To find the pressure at which MoB (Cmcm) has a volume per atom of 10.07 Å³ (within 0.02 Å³), I ran PET-OMAD-S calculations in UPET. The set of possible settings is fixed: 0, 2.5, 5 and 10 GPa.

At 0 GPa, the first calculation gives 10.17 Å³. So far the value is too high. The next setting follows from the fact that pressure lowers the volume per atom, which points to 5 GPa. Its result is 9.99 Å³.

The straight line through the two most recent points crosses the target at about 2.8 GPa. Running at 2.5 GPa, the nearest option, gives 10.08 Å³. That meets the target within the tolerance, and the search ends there.